Which of 8 films with (11-20) faces that contain germanium has an electron affinity of 2.832 eV, within 0.030 eV? The electron affinity is calculated for one candidate at a time with LDA in CP2K. Structures were relaxed beforehand with PBE.

Earlier calculations provide these values of the band gap:

| candidate | crystal structure | film | band gap (eV) |
|---|---|---|---|
| SiGe(11-20) | P3m1 | 4.0 Å, H-capped | 2.1 |
| CdGeN2(11-20) | R3m | 6.7 Å | 0.4 |
| Ge(11-20) | R-3 | 12.5 Å, H-capped | 0.2 |
| Ge2Sn(11-20) | P-3m1 | 8.6 Å, H-capped | 0.7 |
| SiGe2Sn(11-20) | R3m | 8.4 Å, H-capped | 1.0 |
| Si3GeSn2(11-20) | P3m1 | 8.4 Å, H-capped | 1.1 |
| Si3Ge2Sn(11-20) | P3m1 | 4.1 Å, H-capped | 2.1 |
| Si2Ge3Sn(11-20) | P3m1 | 4.1 Å, H-capped | 1.9 |

The choice is guided by earlier results for films with (11-20) faces that contain germanium. In these, a larger band gap mostly comes with a smaller electron affinity.

Si2Ge3Sn(11-20) is calculated first. It gives 2.980 eV. This is too high. A crystal with a larger band gap is next: SiGe(11-20), with 2.1 eV. It gives 2.822 eV. The crystal meets the target. No further candidates are needed.